Runs with PET-OMAD-S in UPET are used to find the share of N replaced by As at which ZrN (rock salt) reaches a lattice parameter a of 5.245 Å. A deviation of up to 0.040 Å is accepted. The settings available for runs are 0, 25, 50, 75 and 100 %, and no others.

A run at 0 % comes first. It gives 4.550 Å. The first run sat at the edge of the available settings. Its value came out too low. All remaining candidates lie on one side, and 25 % is next. It yields 4.825 Å. Not far enough yet. Continuing in the same direction to 75 % gives 5.239 Å. This is close enough to the target of 5.245 Å. The search is complete.